PBEsol calculations with VASP 6.6.1 locate the share of Ti replaced by Nb giving TiH2 (fluorite) a mean nearest-neighbour distance of 1.906 Å (tolerance 0.003 Å). Calculations are available only at 0, 25, 50, 75 and 100 %.

The first run, at 100 %, gives 1.955 Å. The first run, at an extreme setting, gave a value too high, so only settings on one side remain. 75 % is next and gives 1.917 Å. The step went the right way but not far enough, so 25 % follows. It gives 1.905 Å. With 1.905 Å, the run at 25 % meets the target. The search took three runs.